The question addressed was at which strain along [010] under uniaxial stress the volume per atom of MgCd2HgSe4 (Pmm2) attains 29.646 Å³, within 0.030 Å³. It was answered by MACE-MPA-0 calculations performed with MACE. Only the settings -3, -1.5, 0, +1.5 and +3 % can be used for the runs.

The starting point was +3 %, for which 29.924 Å³ was found. A value that is too high has been obtained up to this point. Since stretching a crystal usually gives it more volume, the setting +1.5 % is selected next, and the result is 29.801 Å³. Drawing a straight line through the last two points yields about −0.4 % for the target. The next run was therefore performed at 0 %, giving 29.658 Å³. This lies within the tolerance, and the search is ended.